Goal: a work function of 4.93 eV ± 0.03 eV among 9 films with (10-10) faces that contain nickel. Candidates are calculated one by one (PBE, the unnamed code). Mean nearest-neighbour distance for each candidate, from earlier calculations:

| candidate | crystal structure | film | mean nearest-neighbour distance (Å) |
|---|---|---|---|
| NiCu3Pt2(10-10) | P-3m1 | 7.0 Å | 2.5219 |
| Ni3W2Si(10-10) | P6_3/mmc | 4.1 Å | 2.3609 |
| Ni(10-10) | hcp | 12.9 Å | 2.4529 |
| Co2NiSi6(10-10) | P-3m1 | 6.6 Å | 2.2864 |
| NiPdSi(10-10) | P-62m | 10.6 Å | 2.3511 |
| NiAu(10-10) | R-3m | 4.1 Å | 2.5092 |
| NiPd5(10-10) | P-3m1 | 9.6 Å | 2.6371 |
| AlNi(10-10) | R-3m | 8.7 Å | 2.4028 |
| Mn3Ga2InNi6(10-10) | P-3m1 | 3.6 Å | 2.3872 |

Guide: for films with (10-10) faces that contain nickel, earlier results show a larger work function mostly where the mean nearest-neighbour distance is larger.

Start with NiPdSi(10-10): 4.71 eV. Below the target, so a larger mean nearest-neighbour distance is needed: AlNi(10-10), at 2.4028 Å, gives 4.39 eV. Against the rule of thumb, AlNi(10-10) lands further from the target. Mean nearest-neighbour distance alone does not decide, and the search goes on. Since the value is too low, the search moves to a larger mean nearest-neighbour distance. NiPd5(10-10), with 2.6371 Å, gives 4.93 eV. This matches 4.93 eV within the tolerance, so this crystal is the one looked for.